Target: a formation energy of -0.51 eV/atom, within 0.04 eV/atom, among 13 crystals of space group P3m1 that contain sulfur. Calculations run one candidate at a time, with MACE-MPA-0+D3(BJ) in MACE.

Earlier calculations give the volume per atom of every candidate:

```
candidate    volume per atom (Å³)
Ga8Te3Se3S2                 25.89
Sn3Se4S2                    24.62
GaInSeS                     25.91
Zr2TiSe3S3                  22.07
Zn2Cd4SeS5                  23.79
Sn2Se3S                     24.96
VSnS4                       19.67
In2Se2S                     24.89
Ga4TeSeS2                   23.85
Al4Te2SeS                   26.38
Zn3Be2HgS6                  18.57
ZrHf2Se5S                   23.82
LaYS3                       24.49
```

Guide for the choice: in earlier results for crystals of space group P3m1 that contain sulfur, volume per atom and formation energy mostly rise together, a larger volume per atom with a higher formation energy.

The first candidate is GaInSeS. Its formation energy comes out as -0.57 eV/atom. That is below the target, so the next candidate should have a larger volume per atom: Al4Te2SeS, whose volume per atom is 26.38 Å³. It gives -0.50 eV/atom. Close enough to -0.51 eV/atom, so this crystal is the one looked for.